Using LAMMPS with EAM, the transverse speed of sound is calculated for one of 10 crystals that contain palladium after another, until one comes within 0.020 km/s of 1.904 km/s. For each candidate, the volume per atom is known from earlier calculations:

| candidate | structure | volume per atom (Å³) |
|---|---|---|
| CoNi2Pd2 | R3m | 12.81 |
| Ni2PdPt2 | Cm | 13.18 |
| Ni2Pd | Immm | 12.41 |
| CoNiPd2Pt2 | P2_1/m | 13.50 |
| Co2NiPd | Cmmm | 12.22 |
| CoNiPd | P-6m2 | 12.58 |
| Pd4W | I4/m | 15.55 |
| CoNi12PdPt2 | Fmm2 | 11.43 |
| Ag2Pd7 | P-31m | 15.14 |
| Fe2PdPt | P3m1 | 13.12 |

For crystals that contain palladium, earlier results point to a simple pattern: the volume per atom and the transverse speed of sound tend to move in opposite directions. A larger volume per atom mostly means a lower transverse speed of sound, and the choice follows from that. Starting with Fe2PdPt, the calculation gives 1.962 km/s. Since the result is above the target, a crystal with a larger volume per atom comes next. CoNiPd2Pt2, at 13.50 Å³, gives 2.081 km/s. The result for CoNiPd2Pt2 moved away from the target, against the rule of thumb, so the volume per atom is not all that counts. The search goes on. To bring the value down, a crystal with a larger volume per atom is needed. Ag2Pd7, with a volume per atom of 15.14 Å³, gives 1.918 km/s. So this is the crystal in question, and the search stops after three runs.